### Search for the biaxial strain in its plane that gives InSbTeSe2 (single layer) a target band gap

At which biaxial strain in its plane does InSbTeSe2 (single layer) have a band gap of 0.608 eV? A deviation of up to 0.006 eV is accepted. The search uses GLLB-SC calculations run in GPAW 26.7.0. The crystal structures had been relaxed with PBEsol before these calculations. No runs can be made at settings other than 0, +0.5, +1 and +2 %.

The search starts at 0 %. The result is 0.557 eV. Run 1 used the outermost setting. The value was below the target. Settings past this end do not exist. The search therefore continues inward with +1 %. This run gives 0.620 eV.

The results at 0 % and +1 % enclose the target. So +0.5 %, which lies between them, is tried next. It gives 0.589 eV. The search ends without a match. The target, 0.608 eV, falls between the results for +0.5 % and +1 %. These two settings are adjacent. Neither lies within the tolerance. The best result is 0.620 eV, obtained with +1 %. Interpolating linearly gives about +0.81 %.